## Search among nickel-doped crystals for a target substitution energy

This search looked among 12 nickel-doped crystals for one with a substitution energy of 0.49 eV, within 0.07 eV, calculating one candidate after another with SevenNet-l3i5 in SevenNet. The candidates, with their change in volume per atom from earlier calculations, were as follows.

```
candidate   crystal structure                      defect  change in volume (%)
V3Co                    Pm-3n  Ni-doped, cell of 32 atoms                   0.0
HfPtSi                   Pnma  Ni-doped, cell of 24 atoms                  -1.1
GaCuHg2Se4                I-4  Ni-doped, cell of 40 atoms                  -1.3
ZnS               zinc blende  Ni-doped, cell of 32 atoms                  -0.9
YPtBi            half-Heusler  Ni-doped, cell of 24 atoms                  -1.5
MnGaCo2               Heusler  Ni-doped, cell of 32 atoms                   0.3
TaCo2             cubic Laves  Ni-doped, cell of 24 atoms                   0.0
Ga5Pd                  I4/mcm  Ni-doped, cell of 24 atoms                  -2.1
Hf4Co7Ge6               Im-3m  Ni-doped, cell of 34 atoms                   0.0
PdPtSi2                Pmn2_1  Ni-doped, cell of 32 atoms                  -1.2
IrMo3                   Pm-3n  Ni-doped, cell of 32 atoms                  -0.8
MgGeAs2                 I-42d  Ni-doped, cell of 32 atoms                  -2.0
```

Among nickel-doped crystals, earlier results had shown that the substitution energy was mostly lower where the change in volume per atom was larger. The candidates were picked with this in mind.

Ni-doped V3Co came first and gave a substitution energy of 0.09 eV.

The result was too low. Next came Ni-doped ZnS, with a smaller change in volume per atom of -0.9 %, which gave 1.65 eV.

This was too high, so a crystal with a larger change in volume per atom came next: Ni-doped IrMo3, whose change in volume per atom was -0.8 %. It gave 0.48 eV.

This was the crystal that was sought, and the search stopped after three runs.